# Ta3SbO10 (Pm): strain along [100] under uniaxial stress required for a specified uniaxial stress

This search looks for the strain along [100] under uniaxial stress that brings the uniaxial stress of Ta3SbO10 (Pm) to 0.100 GPa, to within 0.010 GPa, using PBEsol calculations in VASP. The set of permitted settings is limited to -1.6, -0.8, +0.8 and +1.6 %.

The first run, at +1.6 %, gives 0.167 GPa.

The result is too high, and because more stretching needs more tensile stress, the search moves to +0.8 %. This run gives 0.102 GPa. That lies within the tolerance, which ends the search.